### Finding the biaxial strain in the (0001) plane that gives Ti2NbN3 (P-3m1) the wanted density

Calculations with CP2K at the PBE level are employed to determine the biaxial strain in the (0001) plane at which the density of Ti2NbN3 (P-3m1) equals 6.384 g/cm³ within 0.005 g/cm³. In practice this question can only be addressed at -1.5, -1, -0.5 and 0 %, since these are the only settings at which runs are possible.

At 0 %, the initial calculation yields 6.348 g/cm³. The result so far was too low, and since stretching a crystal usually lowers its density, the next run used −1 %, which gave 6.417 g/cm³. A linear estimate based on the two latest runs gives roughly −0.52 %, and the calculation at the closest available setting, −0.5 %, returns 6.382 g/cm³. This lies within the tolerance, and the search ended there.